We search for the thickness of a film with (110) faces that brings the work function of WSiGe (I4mm) to 4.333 eV ± 0.003 eV, using PBEsol in SIESTA 5.4.2. The accessible settings are limited to 4.6, 6.9, 9.2 and 11.5 Å.

A first calculation at 4.6 Å returns 4.486 eV. Since the first run, at the extreme setting, came out too high, the search can only move in one direction. 6.9 Å comes next and gives 4.334 eV. This is within the tolerance, so the search ends after two runs.